We calculate the lattice parameter c of Ga2In2AsN3 (P3m1) with r2SCAN+D3(BJ) in the unnamed code at several values of the pressure, and stop when it reaches 14.1505 Å within 0.0200 Å. At present the workflow accepts just the settings 0, 1, 2, 3 and 4 GPa.

At 0 GPa, the first calculation yields 14.3484 Å. The current value is too high, and pressure usually shortens the lattice parameters. The next run therefore uses 2 GPa and returns 14.1126 Å.

Since the target falls between the values at 0 GPa and 2 GPa, the next run is at 1 GPa. It yields 14.2137 Å. The search ends without a match. Settings 1 GPa and 2 GPa are neighbours and enclose 14.1505 Å, yet both miss the tolerance. Of the two, 2 GPa gives the closer value, 14.1126 Å, and a linear estimate places the target near 1.6 GPa.